We search 10 crystals of space group I-42d for a crystal with a formation energy of 0.0835 eV/atom, accepting deviations up to 0.0200 eV/atom. Each candidate is calculated separately with HSE06 in the unnamed plane-wave code. To guide the search, we use the mean atomic mass, which is known for each candidate and is shown below.

```
candidate  mean atomic mass (u)
InSn3                    117.74
ZnSnP2                    61.51
ZnSnSb2                  106.90
SiSnP2                    52.19
SiSn3                     96.05
ZnSiP2                    38.85
GeSn3                    107.19
CuSiP2                    38.39
Sn3Pb                    140.83
SnPb3                    185.08
```

Since earlier results for crystals of space group I-42d show a higher formation energy mostly accompanying a higher mean atomic mass, this relation serves as a guide in the search. As the first candidate we take SiSn3. Its formation energy comes out at 0.2693 eV/atom. Because the last result is too high, we move to SiSnP2, whose mean atomic mass of 52.19 u is lower. The calculation yields 0.0707 eV/atom. Since the value falls inside the tolerance, the search ends here with this crystal as the one sought.